## Search over biaxial strain in the (010) plane for a target volume per atom of ZnSiO3 (C2/m)

The target was a volume per atom of 10.28 Å³, within 0.02 Å³, for ZnSiO3 (C2/m), to be reached by choosing the biaxial strain in the (010) plane. The calculations were done with vdW-DF2 in SIESTA. Runs were possible only at -2.4, -1.6, -0.8 and 0 %.

The starting point was 0 %, where the value came out as 10.34 Å³. At this point the result was too high. It is known that stretching a crystal usually gives it more volume, so the search moved to −1.6 %. This gave 10.11 Å³. The target lay between the results at −1.6 % and 0 %, so the next run was at −0.8 %, between them. It gave 10.23 Å³. Between the adjacent settings −0.8 % and 0 %, the result passed through 10.28 Å³ without either value landing within the tolerance. The recorded best was −0.8 %, with 10.23 Å³. On a straight line between the two results, the target would be reached at about −0.44 %.